The target is a lattice parameter a of 7.28 Å for GeSn2N4 (I-42d), with a tolerance of 0.01 Å. The setting varied is the pressure. Each run uses PBE in the unnamed code. Runs were possible only at the settings 0, 4, 8 and 16 GPa.

The starting point is 0 GPa. It gives 7.39 Å. The result so far is too high. It is known that pressure usually shortens the lattice parameters. The next run therefore uses 8 GPa. It gives 7.23 Å.

Fitting a straight line to the last two runs points to about 5.5 GPa. We take 4 GPa as the nearest option. The result is 7.28 Å. The tolerance is met, and the search stops after three runs.